Search over pressure for a target mean nearest-neighbour distance of BaMoO3 (cubic perovskite)

The task is to find the pressure at which the mean nearest-neighbour distance of BaMoO3 (cubic perovskite) reaches 2.158 Å, within 0.001 Å. This is determined by calculations with PBEsol in VASP. Runs are limited to 0, 2, 4 and 6 GPa.

The search starts at 0 GPa, with a result of 2.172 Å.
So far the value is too high. It is known that pressure usually brings the atoms closer together. The next setting is therefore 4 GPa, which gives 2.158 Å.
The deviation from the target is within the tolerance, which ends the search.